Among 13 crystals that contain gallium, a crystal with a formation energy of −0.56 eV/atom, to within 0.07 eV/atom, was sought. Candidates were calculated one after another with PBEsol, using Quantum ESPRESSO. The following table records the volume per atom of the candidates, taken from calculations made earlier.

| candidate | volume per atom (Å³) |
|---|---|
| Ga3PN2 (I-4m2) | 13.927 |
| GaIn4N5 (R3m) | 14.603 |
| GaInSbN (R3m) | 21.355 |
| TiGa (P4/mmm) | 15.097 |
| GaIn3C6N12 (R3) | 13.368 |
| Ga2In4SbAs2P3 (Cm) | 25.782 |
| InGaZnO4 (R3m) | 11.645 |
| Ba2TaGaO6 (Fm-3m) | 12.936 |
| Mg3GaC (Pm-3m) | 16.710 |
| Al2GaBSb4 (Pmm2) | 25.883 |
| Al2Ga2AsP3 (Pm) | 20.868 |
| GaCu2BSe4 (I-4) | 18.912 |
| AlGa2BP4 (P-42m) | 17.751 |

Among crystals that contain gallium, a larger volume per atom had been found mostly to go with a higher formation energy in earlier results. The search made use of this trend.

Starting with Ga2In4SbAs2P3, the calculation gave −0.19 eV/atom.

As the value exceeded the target, the next candidate was GaInSbN, whose volume per atom was smaller at 21.355 Å³. The result was 0.10 eV/atom.

Contrary to the rule of thumb, the calculation for GaInSbN led away from the target. The volume per atom was therefore not a complete guide. To lower the result, a candidate with a smaller volume per atom was selected, namely Mg3GaC (16.710 Å³). It gave 0.14 eV/atom.

Against the expected tendency, Mg3GaC gave a value further from the target, so the volume per atom could not account for everything. Being too high, the result led to the choice of Ba2TaGaO6, a crystal with a smaller volume per atom of 12.936 Å³, which yielded −2.84 eV/atom.

A linear estimate based on the last two results gave a volume per atom of about 15.823 Å³. The candidate TiGa, with 15.097 Å³, was closest and resulted in −0.53 eV/atom.

The value agreed with the target of −0.56 eV/atom, so this crystal was taken as the one sought.